Ni2SiGe (Pmn2_1): dependence of the volume per atom on biaxial strain in the (001) plane

Target: a volume per atom of 12.677 Å³ (tolerance 0.020 Å³) for Ni2SiGe (Pmn2_1), adjusted through the biaxial strain in the (001) plane. Method: PBEsol, VASP. The computed settings are restricted to -2, -1, 0, +1 and +2 %.

The search starts at 0 %, with a result of 12.468 Å³. The result is too low. The side of the next step is fixed by the fact that stretching a crystal usually gives it more volume, and the run at +1 % gave 12.575 Å³. The last two results, connected by a straight line, meet the target at about +2.0 %. At +2 %, the closest available setting, the result is 12.676 Å³. The deviation from the target of 12.677 Å³ is within the tolerance, and the search ends after three runs.